Which biaxial strain in the (010) plane brings the mean nearest-neighbour distance of Mg2Zn3O5 (Imm2) to 1.972 Å within 0.001 Å? Rigid-ion Morse runs in LAMMPS decide it. The settings are limited to -1, -0.5, 0, +0.5 and +1 %.

First run at 0 %: 1.967 Å. The value is too low. Since stretching a crystal usually moves its atoms apart, the next setting is +1 %, which gives 1.972 Å. That meets the target of 1.972 Å within tolerance after two runs. Search complete.